At which biaxial strain in the (001) plane does the strain normal to the plane of TiGeO4 (Cmmm) reach 0.5 %, within 0.1 %? PET-OMat-S+D3(BJ) calculations in UPET 0.3.1 answer this. The answer is limited to the computed settings, which are -1.6, -0.8, +0.8 and +1.6 %.

First run: +1.6 %, giving -0.9 %. The last result is too low. As a crystal that is stretched in a plane usually gets thinner across it, the next candidate is -0.8 %, whose run gives 0.5 %. This is within the tolerance of the target, and the search ends after two runs.